## Determination of the strain along [0001] under uniaxial stress that yields a target transverse strain in Sn4TeSe4S3 (P3m1)

This section determines the strain along [0001] under uniaxial stress at which the transverse strain of Sn4TeSe4S3 (P3m1) equals −0.16 % to within 0.03 %, using rev-vdW-DF2 calculations in VASP. The set of settings at which runs are possible is limited to -3, -1.5, +1.5 and +3 %.

At −1.5 %, the first calculation yields 0.19 %.

The current value is too high. It is known that a crystal that is stretched in one direction usually shrinks across it. The search therefore moves to +1.5 %, which yields −0.15 %.

The target, −0.16 %, is thus reached within the tolerance after two runs.